# Finding the share of Te replaced by Se at which BiSbTe3 (R3m) reaches the wanted volume per atom

The question is at which share of Te replaced by Se the volume per atom of BiSbTe3 (R3m) reaches 28.2 Å³, within 0.3 Å³. I answer it with LDA calculations in CP2K. The available runs cover 0, 33.3, 66.7 and 100 %, with nothing in between.

Starting at 0 %, I get a value of 32.3 Å³. The first run was made at an extreme of the available settings, and the value obtained was too high. Only the settings on one side therefore remain, and 66.7 % is taken next. It gives 28.3 Å³. It falls within the tolerance, which ends the search after two runs.